### Finding the strain along [001] under uniaxial stress that gives Ba2TiSnO6 (P4/mmm) a set band gap

The band gap of Ba2TiSnO6 (P4/mmm) depends on the strain along [001] under uniaxial stress. We look for the setting that gives 2.912 eV, within 0.008 eV. Each run uses SCAN in VASP. The crystal structures come from an earlier relaxation with r2SCAN. We restrict the search to the settings we can compute, which are -2.4, -1.2, 0, +1.2 and +2.4 %.

We begin with +1.2 %. This gives 2.874 eV. The value is too low. One run does not show which way to go, so we try -1.2 %. It gives 2.958 eV.

We draw a straight line through the last two results. It hits the target near +0.1 %. We run at 0 %, the closest setting, and get 2.917 eV. This is close enough. We end the search here.